**Looking through crystals of three elements for a given mean nearest-neighbour distance**

Among 12 crystals of three elements, we want the one that reaches a mean nearest-neighbour distance of 2.8655 Å, within 0.0300 Å. We compute the mean nearest-neighbour distance with PBE+D3(BJ) in CP2K, one crystal after another. The table gives the mean atomic mass of each candidate, which we know from the start:

\begin{tabular}{lr}
\hline
candidate & mean atomic mass (u) \\
\hline
Na3SbO4 (I-43m) & 32 \\
NaAuF4 (I4/mcm) & 49 \\
In3Sb2P (I-4m2) & 103 \\
AlBiO3 (R3c) & 57 \\
Sr2Al5Ga3 (P2) & 52 \\
Ga2SeS (R3m) & 63 \\
Hg2AsBr (R-3m) & 139 \\
Al4As3P (I-42m) & 45 \\
Rb2ClF (P4/mmm) & 56 \\
CdAgN (P6\_3/mmc) & 78 \\
LiSbO2 (R-3m) & 40 \\
Sn3Se4S2 (P-1) & 82 \\
\hline
\end{tabular}

Here the mean atomic mass helps us. For crystals of three elements, earlier results show that a higher mean atomic mass mostly means a larger mean nearest-neighbour distance, so we pick candidates accordingly. We try Sr2Al5Ga3 first and find 2.7393 Å. The result is below the target, so we go for a higher mean atomic mass. With Ga2SeS, at 63 u, we get 2.4158 Å. With Ga2SeS, we move further from the target instead of closer. So mean atomic mass doesn't decide everything, and we go on. Since we're below the target, we try In3Sb2P, with its higher mean atomic mass of 103 u. It gives 2.7227 Å. That lands too low. We choose Hg2AsBr, which has a higher mean atomic mass of 139 u, and get 2.8664 Å. This crystal meets 2.8655 Å, and we need to look no further.